One candidate at a time, MACE-MPA-0 calculations in MACE 0.3.16 give the substitution energy of 13 germanium-doped crystals until one reaches -0.854 eV, within 0.200 eV. For each candidate, earlier calculations have already given the change in volume per atom:

| candidate | crystal structure | defect | change in volume (%) |
|---|---|---|---|
| Al4P3N | P-43m | Ge-doped, cell of 32 atoms | 0.67 |
| AlGaO3 | R32 | Ge-doped, cell of 40 atoms | 0.96 |
| TaNbAl6 | C2/m | Ge-doped, cell of 24 atoms | -0.07 |
| Si2N2O | Cmc2_1 | Ge-doped, cell of 30 atoms | 1.32 |
| FeReAs | P-62m | Ge-doped, cell of 27 atoms | -0.21 |
| Al4GaAs4P | R3m | Ge-doped, cell of 40 atoms | 0.28 |
| Nb3Ga3N8 | Pm | Ge-doped, cell of 28 atoms | -1.12 |
| Sc2Al3InN6 | P31m | Ge-doped, cell of 36 atoms | 5.10 |
| AlInP2 | R3m | Ge-doped, cell of 28 atoms | 0.79 |
| CoSi2 | I4/mmm | Ge-doped, +1% biaxial strain in the (001) plane, cell of 24 atoms | 0.85 |
| La2O3 | P-3m1 | Ge-doped, cell of 30 atoms | 4.77 |
| MgTiIn2N4 | P-6m2 | Ge-doped, cell of 32 atoms | -2.05 |
| Al3NiCuPt | R3m | Ge-doped, cell of 24 atoms | 1.12 |

For germanium-doped crystals, a larger change in volume per atom has mostly come with a higher substitution energy in earlier results, and the choice uses this.

Ge-doped AlInP2 comes first, with a substitution energy of 1.073 eV.

To bring the value down, the next candidate has a smaller change in volume per atom: Ge-doped Nb3Ga3N8 (-1.12 %). It returns 0.958 eV.

Too high. A crystal with a smaller change in volume per atom comes next: Ge-doped MgTiIn2N4, at -2.05 %. It gives -1.000 eV.

Done in three runs: this crystal is the one that was looked for.